Dependence of the minimum direct gap of NaLi4Ag3S4 (P-43m) on biaxial strain in the (001) plane

At which biaxial strain in the (001) plane does the minimum direct gap of NaLi4Ag3S4 (P-43m) come to 1.026 eV, within 0.005 eV? This is determined from PBE calculations carried out in VASP 6.6.1. The set of settings at which runs are possible is limited to -1, 0, +1 and +2 %.

Starting at 0 %, the calculation returns 1.076 eV. The first result lies above the target, but the direction in which to proceed cannot be inferred from one run. At +2 %, the value is 0.981 eV. The straight line through the two most recent results meets the target at roughly +1.1 %. At +1 %, the nearest setting that can be used, the calculation gives 1.026 eV. At +1 %, the value of 1.026 eV falls within the tolerance, which concludes the search after three runs.